Reaching a set basal-plane Drude plasma energy in IrO2 (rutile) by adjusting the pressure

This section searches for the pressure at which IrO2 (rutile) has a basal-plane Drude plasma energy of 4.280 eV, within 0.005 eV. The runs use PBEsol in VASP 6.6.1. The data set covers 0, 2, 4 and 8 GPa and no intermediate settings.

At 0 GPa, the starting run gives 4.222 eV. A first run at the edge of the range gave a value that was too low. Because settings remain on one side only, 4 GPa is tried next. It gives 4.281 eV.

This is within the tolerance, so the search ends here. Between the runs, an interpolation places exactly 4.280 eV at about 3.93 GPa.